Calculations with PET-OMat-S in UPET 0.3.1 are used to find the biaxial strain in the (0001) plane that brings the density of ZrHf4NbN6 (P3m1) to 11.882 g/cm³, within 0.040 g/cm³. Calculations can be done at -3, -1.5, 0, +1.5 and +3 % and at no other setting.

The first value, obtained at +3 %, is 11.316 g/cm³. It is known that stretching a crystal usually lowers its density. With the current value too low, the search continues at 0 %, which yields 11.682 g/cm³. A straight line through the last two runs reaches the target at about -1.6 %. The nearest setting available is -1.5 %, which gives 11.857 g/cm³. With this value the target of 11.882 g/cm³ is met, and no further run is needed.